# Finding the thickness of a film with (110) faces that gives Y4HfN5 (I4/m) the wanted density of states near the Fermi level

We look for the thickness of a film with (110) faces that gives Y4HfN5 (I4/m) a density of states near the Fermi level of 0.23 states/eV per atom, within 0.01 states/eV per atom, using r2SCAN+SOC calculations in the unnamed code. Structures were not relaxed with the method used here but earlier, with r2SCAN. Runs can only be set up at the following settings: 5.3, 10.7, 16 and 21.3 Å.

A first calculation at 5.3 Å yields 0.29 states/eV per atom. Since the starting setting was an extreme one and its result came out too high, the search can only move in one direction. Trying 16 Å gives 0.23 states/eV per atom. The target of 0.23 states/eV per atom is now met within the tolerance, and the search is complete.